For Si3Ge3N8 (P-6), a volume per atom of 11.32 Å³ is targeted, with a tolerance of 0.01 Å³. The strain along [11-20] under uniaxial stress is varied, and each setting is calculated with PBEsol in VASP 6.6.1. The search is restricted to -3, -2, -1 and 0 %, since runs are possible at these settings alone.

The search begins at -3 %, which gives 11.22 Å³. It is known that stretching a crystal usually gives it more volume. With the current value too low, this fixes the side on which the next setting lies. The run at -2 % gave 11.27 Å³.

Drawing a straight line through the last two points places the target near -1.0 %. At -1 %, the nearest setting, the result is 11.32 Å³. This value is within the tolerance. The search ends after three runs.